**Pressure needed for a target volume per atom of Zr3HfO8 (C2/m)**

Which pressure brings the volume per atom of Zr3HfO8 (C2/m) to 9.908 Å³, within 0.030 Å³? Calculations with LDA, done in GPAW 26.7.0, settle this. Only the settings 0, 4, 8 and 16 GPa can be computed.

The search starts at 0 GPa. The result is 10.443 Å³.
The value is too high. We know that pressure lowers the volume per atom. So we move to 4 GPa. The result is 10.296 Å³.
A straight line through the last two runs reaches the target at about 14.6 GPa. The nearest available setting is 16 GPa. It gives 9.912 Å³.
This is within the tolerance. The search ends.

The table gives every run in sequence.

| pressure (GPa) | volume per atom (Å³) |
|---|---|
| 0 | 10.443 |
| 4 | 10.296 |
| 16 | 9.912 |